We look for a crystal among 11 crystals that contain cadmium whose minimum optical phonon frequency is 25.24 cm⁻¹, to within 2.00 cm⁻¹. Each candidate is calculated separately with Stillinger-Weber, using LAMMPS. For every candidate, the mean atomic mass is known beforehand. It is given in the following table.

```
candidate      structure  mean atomic mass (u)
Zn3CdTeSe3          Pmm2                  84.1
Cd2HgS3            I-4m2                  86.9
Zn5CdSe3S3          P3m1                  64.4
Zn4CdSe4S            R3m                  72.2
Cd3TeS2             P3m1                  88.2
Zn3Cd3TeSe3S2       P31m                  80.2
Cd6TeSe2S3          P3m1                  88.0
Zn3CdSeS3             Cm                  60.5
Cd2Hg5S7             R3m                 103.7
Cd4Te3Se            P3m1                 113.9
Cd3HgS4             P3m1                  83.3
```

Among crystals that contain cadmium, a higher mean atomic mass mostly goes with a lower minimum optical phonon frequency, as earlier results show. We use this to choose which candidate to calculate. Run 1: Zn4CdSe4S, which gives 43.68 cm⁻¹. That is too high, so a crystal with a higher mean atomic mass is next: Zn3CdTeSe3, with a mean atomic mass of 84.1 u. It gives 62.34 cm⁻¹. Against expectation, the value for Zn3CdTeSe3 moved away from the target. We keep in mind that the mean atomic mass is only a rough guide and carry on. We are above the target and go to a higher mean atomic mass: the calculation for Cd2Hg5S7, with a mean atomic mass of 103.7 u, yields 26.35 cm⁻¹. This value matches the target of 25.24 cm⁻¹, so the crystal is the one sought, and we stop here.